# Tuning the strain normal to the plane of MgGeN2 (P3m1) by biaxial strain in the (0001) plane

Target: a strain normal to the plane of -0.206 % for MgGeN2 (P3m1), with a tolerance of 0.040 %. The setting to vary is the biaxial strain in the (0001) plane, and the calculations use LDA in CP2K. Only the settings -1, -0.5, +0.5 and +1 % are available, so the search is limited to these values.

We start at -0.5 % and get 0.218 %. Our value is too high, and a crystal that is stretched in a plane usually gets thinner across it. The search therefore moves to +1 %, where we get -0.436 %. The linear estimate from the last two runs puts the target near +0.47 %. We run at +0.5 %, the closest setting available, and get -0.216 %. The result matches the target within the tolerance, so we stop here.